The search covers 10 films with (11-20) faces and looks for an ionisation energy of 5.55 eV within 0.07 eV. Each candidate is calculated in turn with r2SCAN+D3(BJ) in the unnamed plane-wave code. Crystal structures come from a prior relaxation with r2SCAN. The following band gaps come from earlier calculations on the candidates.

```
candidate,crystal structure,film,band gap (eV)
Ga3InSb2As2(11-20),P3m1,10.7 Å,0.9
Zn2Cd3Se2S3(11-20),R3m,6.1 Å,2.2
ScGa3C3(11-20),P-6m2,8.6 Å,0.6
CdSnO3(11-20),R-3,5.5 Å,1.8
In5P3N2(11-20),R3m,7.8 Å,0.9
ZnCdTe2(11-20),P3m1,11.0 Å,2.1
Zn5Te4Se(11-20),R3m,8.5 Å,2.2
LuGaO3(11-20),R3c,8.1 Å,3.1
ZnCdSeS(11-20),R3m,10.0 Å,2.0
In3AsP2(11-20),P3m1,6.4 Å,0.9
```

Among films with (11-20) faces, earlier results show that a larger band gap mostly goes with a higher ionisation energy. This guides the choice of candidates.

Starting with ScGa3C3(11-20), the result is 4.01 eV. The result lies below the target, so the search moves to a larger band gap. ZnCdTe2(11-20), at 2.1 eV, gives 5.54 eV. This crystal is the one sought, and the search ends.